Candidates for a given minimum direct gap from crystals of space group P-4m2

The question is which of 11 crystals of space group P-4m2 has a minimum direct gap of 4.31 eV, within 0.10 eV. The minimum direct gap is calculated one candidate at a time with r2SCAN in GPAW.

For each candidate, the formation energy is already available from earlier calculations. These values are collected in the following table.

```
candidate	formation energy (eV/atom)
AlBP2	-0.34
AlGaIn2As4	-0.45
Al2SbAs	-0.42
B2AsN	0.05
CsMgAgSe2	-0.56
ScAlAs2	-0.81
HfSnC2	0.17
GaAlAs2	-0.54
Si3SnO8	-2.49
Al4SbP2N	-0.54
Hf4Ti2SiGeO16	-3.26
```

Among crystals of space group P-4m2, a higher formation energy mostly goes with a smaller minimum direct gap. The search uses this rule to choose the next candidate.

We start with CsMgAgSe2. The calculation gives 0.90 eV. Too low, so we move to a lower formation energy. The candidate is Hf4Ti2SiGeO16, at -3.26 eV/atom. The calculation yields 4.31 eV. This crystal fulfils the target of 4.31 eV. The search is complete.